**Setting the c-axis phonon-limited resistivity at 300 K of Ni3Sn2S2 (R-3m) through the choice of biaxial strain in the (0001) plane**

Which biaxial strain in the (0001) plane gives Ni3Sn2S2 (R-3m) a c-axis phonon-limited resistivity at 300 K of 85.71 μΩ cm, within 0.40 μΩ cm? Runs with PBEsol in the unnamed plane-wave code settle it. Calculations are limited to the settings -0.75, 0, +0.75 and +1.5 %.

A first calculation at 0 % yields 80.08 μΩ cm. The result is below the target, and the direction to move is not yet known. A run at -0.75 % gives 77.13 μΩ cm. From a straight line through the last two points, the target lies at about +1.43 %. At +1.5 %, the nearest available setting, the run gives 85.93 μΩ cm. The result is close enough to 85.71 μΩ cm, and the search ends here.